### Screening crystals that contain nickel for a given mean nearest-neighbour distance

Among 13 crystals that contain nickel, one with a mean nearest-neighbour distance of 2.55 Å, within 0.02 Å, is sought. Calculations use PET-OMat-S in UPET, for one candidate at a time.

The mean atomic mass of each candidate is already known. The table lists it.

| candidate | mean atomic mass (u) |
|---|---|
| NiPtRu2 (P-6m2) | 114.0 |
| NiAuSi4 (P4/mmm) | 61.3 |
| InNi4Ge3 (Im-3m) | 70.9 |
| Sm2NiSnO6 (P4/mmm) | 57.4 |
| K4NiPdAs4 (C2/m) | 62.1 |
| Al5Fe2Ni3 (C2/m) | 42.3 |
| K2NiF6 (Fm-3m) | 27.9 |
| CoNi3Si2 (P-3m1) | 48.5 |
| Ti3Al2Ni3 (Pm) | 46.7 |
| ZnNi (P4/mmm) | 62.0 |
| Fe6CoNi2Pd2Pt (Cm) | 76.6 |
| Ti2Ni3S2 (R-3m) | 48.0 |
| NiSi2 (I4/mmm) | 38.3 |

Among crystals that contain nickel, earlier results link a higher mean atomic mass to a larger mean nearest-neighbour distance in most cases. This guides the search. Ti2Ni3S2 is calculated first. It gives 2.31 Å. Since the result is too low, Fe6CoNi2Pd2Pt comes next. Its mean atomic mass of 76.6 u is higher. The calculation gives 2.55 Å. This crystal meets the target of 2.55 Å. No more candidates need testing.